**Target volume per atom of Si3Ge3N8 (P-6) via control of strain along [1-100] under uniaxial stress**

Target: volume per atom of Si3Ge3N8 (P-6) equal to 11.52 Å³, tolerance 0.01 Å³. Variable: strain along [1-100] under uniaxial stress. Method: PET-OMat-S. Program: UPET 0.3.1. Runs are available only at the following settings: -1.5, 0, +1.5 and +3 %.

First run: setting 0 %, result 11.61 Å³.
The current result is too high. It is known that stretching a crystal usually gives it more volume. Accordingly, −1.5 % is chosen next. Result: 11.53 Å³.
This value lies within the tolerance around the target of 11.52 Å³, so the search stops here.